### Which of the crystals of space group C2 that contain arsenic has the band gap we want

Which of these 14 crystals of space group C2 that contain arsenic has a band gap of 0.31 eV, give or take 0.07 eV? We go through them one by one, computing the band gap with PBE in CP2K 2026.2.

Here is the volume per atom for each candidate, taken from earlier calculations:

```
candidate    volume per atom (Å³)
Au2SbAsO8                  17.968
In4SbAsP2                  29.845
KCrAs2O7                   18.410
Au2AsPO8                   15.983
AuAsP2O7                   13.521
AlGa2In4As7                27.134
Al3In4As7                  26.920
Ga2In4As5P                 27.333
Nb4AsP3                    16.464
Al5In3As2P6                23.541
Zn2Ge2AsP3                 21.438
Zn2Sn2AsP3                 24.231
Ga3In4As7                  27.208
Nb6As5P                    17.501
```

What guides the choice is a trend in earlier results for crystals of space group C2 that contain arsenic: where the volume per atom is larger, the band gap is mostly smaller.

Beginning with Ga2In4As5P, we get a band gap of 0.00 eV.

Since that is too low, Zn2Sn2AsP3, with a smaller volume per atom of 24.231 Å³, is next. Result: 0.40 eV.

The result is too high, so a crystal with a larger volume per atom comes next: Al3In4As7, with a volume per atom of 26.920 Å³. It gives 0.32 eV.

So the search stops here, since this crystal is the one we were after, found after three runs.